The question is which of 10 crystals with the zinc-blende structure reaches a band gap of 1.58 eV, within 0.07 eV. We answer it by calculating one candidate after the other with RPBE in VASP 6.6.1.

Earlier calculations have already provided the volume per atom for all candidates. They are collected in the following table.

| candidate | volume per atom (Å³) |
|---|---|
| GaN | 12.03 |
| AlP | 21.24 |
| GaSb | 31.05 |
| GaP | 21.40 |
| BN | 6.05 |
| CdSe | 31.15 |
| GaAs | 24.50 |
| InAs | 30.63 |
| CdS | 27.21 |
| CuI | 29.76 |

A useful guide comes from earlier results for crystals with the zinc-blende structure. Those with a larger volume per atom mostly have a smaller band gap, so we pick candidates with this in mind.

1. The search opens with BN. Its band gap is 4.54 eV.
2. Too high, then, and so the next candidate should have a larger volume per atom. We take GaAs (24.50 Å³) and find 0.07 eV.
3. By a straight-line estimate, we want a volume per atom of about 18.27 Å³. The remaining candidate closest to this is AlP, at 21.24 Å³, and it gives 1.75 eV.
4. A linear estimate from the last two results points to a volume per atom of about 21.57 Å³. Of those left, GaP is nearest at 21.40 Å³. It gives 1.49 eV.

With four runs completed, the search has found nothing, and it is worth seeing why it stops. The rule guiding the search, applied to the results so far, calls for a volume per atom between 21.24 Å³ and 21.40 Å³ when aiming at 1.58 eV. No untried candidate falls between those values. The closest we came was 1.49 eV, for GaP.